The density of LaC2 (I4/mmm) is to be brought to 5.41 g/cm³, within 0.01 g/cm³, by adjusting the strain along [001] under uniaxial stress. Each run is a PBEsol calculation in GPAW 26.7.0. The settings open to calculation are restricted to -0.8, 0, +0.8 and +1.6 %.

Starting at 0 %, one obtains 5.48 g/cm³. It is known that stretching a crystal usually lowers its density. With the current value too high, the appropriate next setting is therefore +1.6 %, giving 5.41 g/cm³. This falls within the tolerance of the target, so the search ends.